# Which share of Al replaced by In brings Al2GaAsP2 (Cm) to the wanted formation energy

To find the share of Al replaced by In at which the formation energy of Al2GaAsP2 (Cm) comes to -0.625 eV/atom (within 0.010 eV/atom), I did a series of r2SCAN calculations with the unnamed code. The setup allows runs at 0, 25, 50, 75 and 100 %, but not at any other setting.

Starting at 75 %, the calculation gave -0.444 eV/atom.

The value was above the target, so I added a run at 50 % to see the direction. That gave -0.499 eV/atom.

That went the right way but not far enough, so I went further, to 25 %. It gave -0.567 eV/atom.

The last two runs, joined by a straight line, point to roughly 4 %. I used 0 %, the closest available, and it gave -0.631 eV/atom.

This lands close enough to the target of -0.625 eV/atom, and the search ended after four runs.

All of the runs above are collected here in the order I ran them.

| share replaced (%) | formation energy (eV/atom) |
|---|---|
| 75 | -0.444 |
| 50 | -0.499 |
| 25 | -0.567 |
| 0 | -0.631 |